### Choosing from crystals that contain scandium by elastic constant C11

Among 9 crystals that contain scandium, the aim is one with an elastic constant C11 of 189 GPa, within 8 GPa. Candidates are calculated one after another with PET-OMat-S in UPET 0.3.1. For each candidate, the mean nearest-neighbour distance is known from previous calculations:

| candidate | mean nearest-neighbour distance (Å) |
|---|---|
| ScNbInC (P-6m2) | 2.45 |
| Sc2Ga2InN5 (R-3m) | 2.22 |
| Sc4GaN5 (R3m) | 2.07 |
| ScAl2In3N6 (P31m) | 2.00 |
| YSc4N5 (I4/m) | 2.23 |
| Sc3GaN4 (R-3m) | 2.22 |
| ScNbGe4 (I422) | 2.76 |
| ScRu3C (Pm-3m) | 2.21 |
| YScN2 (I4_1/amd) | 2.30 |

For crystals that contain scandium, earlier results show a lower elastic constant C11 mostly in those with a larger mean nearest-neighbour distance. The search follows this.

1. The first candidate is Sc3GaN4, with an elastic constant C11 of 384 GPa.
2. The result is above the target, so I took ScNbGe4, with a larger mean nearest-neighbour distance of 2.76 Å. It gives 123 GPa.
3. The value is too low, so a smaller mean nearest-neighbour distance is needed. ScNbInC, at 2.45 Å, gives 219 GPa.

No crystal was found. Given the results so far and the rule that set the order of the search, the window for the mean nearest-neighbour distance is 2.45 Å to 2.76 Å. None of the remaining candidates lies in that window. The closest result: ScNbInC, with 219 GPa.